### Searching crystals of space group P1 for a wanted volume per atom

Among 11 crystals of space group P1, we look for one whose volume per atom comes to 71.55 Å³, with a tolerance of 1.00 Å³. We compute the volume per atom candidate by candidate, using PBE in VASP 6.6.1. The following table gives the mean atomic mass for each candidate, which is known before the search.

| candidate | mean atomic mass (u) |
|---|---|
| SmH3 | 38.3 |
| ZnBeSe | 51.1 |
| Ag | 107.9 |
| ZnInP | 70.4 |
| Al3Ga2Sb5 | 82.9 |
| CdSb2O4 | 60.0 |
| I | 126.9 |
| Mg3S2 | 27.4 |
| Al3Ga4N7 | 32.7 |
| NaTbBr4 | 83.6 |
| NiC6 | 18.7 |

To choose the next candidate, I rely on earlier results for crystals of space group P1: those with a higher mean atomic mass mostly have a larger volume per atom.

For the first candidate, NaTbBr4, we obtain 34.99 Å³. This is below the target, so we pick a crystal with a higher mean atomic mass next: I, with a mean atomic mass of 126.9 u. It gives 71.03 Å³. That is close enough to 71.55 Å³, and the search ends with this crystal.